The aim was to find which of 10 crystals of four elements has a density of 7.002 g/cm³ to within 0.100 g/cm³. Candidates were calculated one after another with the unnamed plane-wave code at the PBE level. The candidates are listed below together with their known mean atomic mass.

| candidate | structure | mean atomic mass (u) |
|---|---|---|
| Sr3LiNbO6 | R-3c | 41.7 |
| ZrTiTa2Si4 | Pmm2 | 76.7 |
| GaIn2SbAs2 | P3m1 | 95.2 |
| Fe2SnPbO6 | P4/mmm | 53.4 |
| KHf2BiO6 | Fm-3m | 70.1 |
| ScMn2SbO6 | Fm-3m | 37.3 |
| Al3GaIn2N6 | P3m1 | 38.7 |
| In3SbAsP | Cmc2_1 | 95.4 |
| HfTi2WO8 | Cmm2 | 48.8 |
| TaAsP4O10 | Pc | 33.7 |

Candidates were selected with the help of earlier results for crystals of four elements, which show that a higher mean atomic mass mostly coincides with a higher density.

The calculation for Al3GaIn2N6, chosen as the first candidate, yielded 5.120 g/cm³. Since the value fell short of the target, KHf2BiO6, with a higher mean atomic mass of 70.1 u, was calculated next, yielding 8.191 g/cm³. According to a linear estimate, the target corresponded to a mean atomic mass of about 57.9 u. The next candidate was Fe2SnPbO6 (53.4 u), which gave 7.716 g/cm³. A crystal with a lower mean atomic mass was required, since the result was too high. For Sr3LiNbO6, with 41.7 u, the calculation yielded 4.811 g/cm³. A straight line through the last two results put the target at a mean atomic mass of about 50.5 u. Of the candidates left, HfTi2WO8 came nearest, at 48.8 u, and gave 7.063 g/cm³. Agreement within the tolerance was thereby obtained, and the search among the crystals was ended after five runs.